Task: tune the share of O replaced by Te until SrO (rock salt) has a Debye temperature of 208.47 K, within 10.00 K. All runs are PBEsol in VASP 6.6.1. The available settings are limited to 0, 25, 50, 75 and 100 %, and the answer must be sought among these.

We started at 0 % and got 441.38 K. Since the first run already used an extreme setting and its value was too high, the search can only move one way. 25 % is next and gives 332.18 K. The linear estimate says about 53 %. We ran the nearest available setting, 50 %, and got 272.08 K. From a straight line through the two latest results, the target should be near 76 %. At 75 %, the closest option, the result is 235.06 K. Going by a linear estimate, about 93 %. The nearest setting is 100 %, giving 209.69 K. That matches 208.47 K within the tolerance. Search finished.